**The mean nearest-neighbour distance of SiSn3 (P3m1) as a function of strain along [0001] under uniaxial stress, and where it hits the target**

At which strain along [0001] under uniaxial stress does the mean nearest-neighbour distance of SiSn3 (P3m1) reach 2.6544 Å, within 0.0005 Å? We answer this with GFN1-xTB calculations in tblite. The settings available for the runs are -2.25, -1.5, -0.75 and 0 %, and no others.

Run one is at -2.25 %. It gives 2.6481 Å. So far the result is too low. We know that stretching a crystal usually moves its atoms apart, so the next run uses -0.75 %. It gives 2.6545 Å. This meets the target of 2.6544 Å within the tolerance. The search is complete.